Target: a lattice parameter a of 4.5001 Å ± 0.0200 Å for IrO2 (rutile). Parameter varied: share of Ir replaced by W. Method: r2SCAN, VASP. Only the settings 0, 25, 50, 75 and 100 % are available for the calculations.

Run 1, at 25 %, gives 4.5799 Å.

The result lies above the target. A single run cannot indicate the direction of change, so a second is made at 0 %, returning 4.5069 Å.

The result agrees with the target of 4.5001 Å to within the tolerance, so the search is complete after two runs.